### Screening crystals of space group P6/mmm that contain copper for a given density

Using VASP with r2SCAN, we calculate the density of 12 crystals of space group P6/mmm that contain copper one at a time until one comes within 0.3 g/cm³ of 9.0 g/cm³. Below we list the mean atomic mass, which is already available for all candidates.

```
candidate  mean atomic mass (u)
MgCu2                        50
LaCu2                        89
Cu3W4                       132
LaCu3Pt2                    120
LiCu5                        54
Ta4Cu3                      131
LiCu2                        45
Nb4Cu3                       80
CaZn3Cu2                     61
InCu2                        81
CaCu5                        60
CdCu5                        72
```

Earlier work on crystals of space group P6/mmm that contain copper suggests a helpful rule for them: where the mean atomic mass is higher, the density is mostly higher as well. This guides the choice. The first candidate is LiCu5, with a density of 6.7 g/cm³. Too low, so a higher mean atomic mass is called for. The next choice is CdCu5, at 72 u, and it yields 8.6 g/cm³. A straight line through the last two results puts the target at a mean atomic mass of about 76 u. Of the remaining candidates, Nb4Cu3 (80 u) comes closest, and it gives 8.8 g/cm³. That settles it: this is the crystal the search set out to find.